Target: an electronic permittivity of 3.053 for LiCl (rock salt), within 0.004, reached by adjusting the biaxial strain in the (110) plane. Method: PBEsol, in Quantum ESPRESSO. The possible settings for a run are limited to -2, -1, 0, +1 and +2 %, so the answer has to be found among these values.

Starting at +2 %, the result is 3.032.

At the outer end of the range, the first run fell short of the target. This leaves one direction open, and the protocol continues with 0 %. The value obtained there is 3.072.

From the last two results a linear estimate of +1.0 % follows. The nearest available setting to this is +1 %, which gives 3.052.

This meets the target of 3.053: at +1 % the value is 3.052. The search took three runs.